There are 8 candidates, all crystals of space group R-3m that contain nitrogen. The goal is a Fermi velocity of 8.23 ×10⁵ m/s, with a tolerance of 0.20 ×10⁵ m/s. Calculations use LDA in FLEUR, one crystal at a time. All crystal structures come from an earlier relaxation with PBEsol.

Below, each candidate appears with its known mean atomic mass.

| candidate | mean atomic mass (u) |
|---|---|
| Ti2AlN | 34.2 |
| Al2PN | 24.7 |
| Mo2N | 68.6 |
| Hf2AlN | 99.5 |
| Ti2CN | 30.4 |
| Ti2NO | 31.4 |
| Ca2N | 31.4 |
| Zr2CN | 52.1 |

For crystals of space group R-3m that contain nitrogen, mean atomic mass and Fermi velocity tend to move in opposite directions. Earlier results show a higher mean atomic mass mostly paired with a lower Fermi velocity. This steers the choice. Ca2N is calculated first. It gives 4.53 ×10⁵ m/s. The value lies below the target. A candidate with a lower mean atomic mass is needed. Al2PN, at 24.7 u, gives 8.24 ×10⁵ m/s. This crystal meets the target of 8.23 ×10⁵ m/s. The search stops.